## Strain along [110] under uniaxial stress needed to reach a target volume per atom in ZnS (zinc blende)

For ZnS (zinc blende), the question is which strain along [110] under uniaxial stress gives a volume per atom of 19.62 Å³, within 0.01 Å³. Calculations with r2SCAN, run in VASP 6.6.1, are used to answer it. The data set covers the settings 0, +1, +2 and +3 % and no others.

A first calculation at 0 % yields 19.54 Å³. Because stretching a crystal usually gives it more volume, a result that is too low tells us which side to search on. The next run uses +1 % and gives 19.62 Å³. This is within the tolerance, so the search ends here.